Goal: find which of 15 crystals that contain carbon has a minimum direct gap of 1.15 eV, within 0.20 eV. Candidates are calculated one at a time with r2SCAN+D3(BJ) in VASP. Known mean nearest-neighbour distance of the candidates, from earlier calculations:

```
candidate  structure  mean nearest-neighbour distance (Å)
Se2C          rutile                               1.6927
Si2SnC3         P3m1                               1.9091
HgH3CSO3        C2/c                               1.3852
Si4SnC5         P3m1                               1.8918
CuH4C5SN3       P2_1                               1.2285
Al4C3           R-3m                               1.9547
Se2C            Pbcn                               1.6939
H3CCl         P2_1/c                               1.2260
FeSn2C6N6        P-3                               1.3609
Si2PbC3         P3m1                               1.9196
CO2             Pnma                               1.1674
Te2C            R-3c                               1.9048
CO2           rutile                               1.1669
SiPbC2        P6_3mc                               1.9664
Si3SnC4         Pmm2                               1.9102
```

Among crystals that contain carbon, a larger mean nearest-neighbour distance has mostly gone with a smaller minimum direct gap in earlier results, and the choice follows this. We start with SiPbC2. Its minimum direct gap comes out as 0.88 eV. Below target. The next candidate, Si2PbC3, has a smaller mean nearest-neighbour distance of 1.9196 Å and gives 1.20 eV. This crystal fits the target within tolerance, so the search stops here.